Calculations with SevenNet-0 in SevenNet, one candidate at a time, are used to find which of 13 crystals of space group I-4 that contain oxygen has an elastic constant C11 of 71.03 GPa, within 10.00 GPa.

The table below lists the formation energy for each candidate, taken from earlier calculations.

| candidate | formation energy (eV/atom) |
|---|---|
| ZnAgAsO4 | −1.106 |
| Cd4SiGeO8 | −1.621 |
| SnSiO4 | −2.096 |
| YTaSiGeO8 | −2.671 |
| HfNbSi2O8 | −2.821 |
| Zn4SiGeO8 | −1.823 |
| ZrHfNb2O8 | −2.865 |
| ZrHfGeSnO8 | −2.550 |
| LiPbBO4 | −1.680 |
| HfZn4SiO8 | −2.100 |
| ZnAgSbO4 | −1.025 |
| ZrHfGe2O8 | −2.590 |
| YTaSi2O8 | −2.922 |

Among crystals of space group I-4 that contain oxygen, a higher formation energy mostly goes with a lower elastic constant C11, according to earlier results. This helps us choose the next candidate.

We start with HfZn4SiO8. The calculation gives 133.22 GPa.

The result is above the target. The next candidate should have a higher formation energy, so we take Zn4SiGeO8 (−1.823 eV/atom) and obtain 150.12 GPa.

Here the guide fails, since Zn4SiGeO8 moved away from the target. The formation energy is only part of the story, so we keep searching. Since the value is too high, we look for a higher formation energy. LiPbBO4, at −1.680 eV/atom, gives 98.54 GPa.

A straight line through the last two results puts the target at a formation energy of about −1.604 eV/atom. Of the remaining crystals, Cd4SiGeO8 comes nearest (−1.621 eV/atom), and it gives 93.99 GPa.

This is too high, so we turn to a crystal with a higher formation energy: ZnAgAsO4, with −1.106 eV/atom. It gives 77.37 GPa.

This is the crystal we were looking for, so the search ends after five runs.